We want to find the biaxial strain in the (11-20) plane at which AlN (wurtzite) has a volume per atom of 10.023 Å³, to within 0.030 Å³, using SevenNet-l3i5+D3(BJ) in SevenNet. Only the settings -4.5, -3, -1.5 and 0 % are available for runs, so the search is limited to these.

A first run at 0 % comes out at 10.407 Å³. Our current value is too high. Physics points the way here: stretching a crystal usually gives it more volume. Following that, we moved to -1.5 % and obtained 10.212 Å³.

A linear estimate based on the last two runs suggests about -3.0 %, so the next run is at -3 %, which comes out at 10.035 Å³. With that, the result sits within the tolerance of the target, and the search closes after three runs.

Taken together, the calculations above make up the following sequence of runs.

| strain (%) | volume per atom (Å³) |
|---|---|
| 0 | 10.407 |
| -1.5 | 10.212 |
| -3 | 10.035 |